Search for the strain along [0001] under uniaxial stress at which GeSb4Te7 (P-3m1) reaches a given volume per atom

Task: find the strain along [0001] under uniaxial stress at which the volume per atom of GeSb4Te7 (P-3m1) reaches 29.86 Å³, within 0.01 Å³. Each run calculates the volume per atom with LDA in VASP 6.6.1. Runs are possible only at -1, -0.5, 0, +0.5 and +1 %.

The search starts at −1 % with a result of 29.80 Å³. It is known that stretching a crystal usually gives it more volume. As the value so far is too low, 0 % is chosen next and yields 29.92 Å³. From a straight line through the last two results, the target lies near −0.50 %. At −0.5 %, the closest available setting, the result is 29.86 Å³. The result lies within the tolerance of the target, and the search stops after three runs.